We search 13 films that contain arsenic for one with a surface energy of 0.53 J/m², within 0.01 J/m², and calculate each candidate in turn with SevenNet-l3i5 in SevenNet. Earlier calculations give the mean nearest-neighbour distance for every candidate, as the following table shows.

```
candidate	crystal structure	film	mean nearest-neighbour distance (Å)
Al2Ga3As5(100)	I-4m2	8.0 Å	2.458
Al2AsP(11-20)	P3m1	9.8 Å	2.381
Al2GaAsP2(100)	Imm2	11.7 Å	2.375
Fe2As(001)	P4/nmm	11.6 Å	2.509
Al3AsP2(11-20)	P3m1	9.8 Å	2.372
Al5AsP4(11-20)	R3m	3.9 Å	2.336
RuAs(001)	Pnma	12.7 Å	2.485
Al2Ga3AsP4(100)	Imm2	7.9 Å	2.358
AlGa2SbAs2(100)	Pmn2_1	8.2 Å	2.493
Ga2In3AsP4(11-20)	R3m	4.1 Å	2.415
Mg2AsCl(11-20)	R3m	6.5 Å	2.552
Sr3As4(010)	Fdd2	4.4 Å	2.770
CoAs2O6(10-11)	P-31m	12.1 Å	1.856
```

For films that contain arsenic, earlier results link a larger mean nearest-neighbour distance to a lower surface energy in most cases, and we pick candidates accordingly. For Al2AsP(11-20), the first candidate, we get 0.72 J/m². This is too high, so we move to a crystal with a larger mean nearest-neighbour distance: Mg2AsCl(11-20), with 2.552 Å. It gives 0.29 J/m². From the last two points, a straight line gave about 2.457 Å for the mean nearest-neighbour distance at the target. Al2Ga3As5(100), with 2.458 Å, was nearest among those left and gave 0.59 J/m². Fitting a straight line to the last two results gives about 2.477 Å for the mean nearest-neighbour distance. The closest candidate left is RuAs(001) (2.485 Å), which yields 1.04 J/m². For RuAs(001), the value goes the wrong way, which shows that the mean nearest-neighbour distance is not all that counts. We need a lower result, so we take Fe2As(001), with a larger mean nearest-neighbour distance of 2.509 Å. The calculation gives 0.54 J/m². This crystal meets the target of 0.53 J/m², so the search ends after five runs.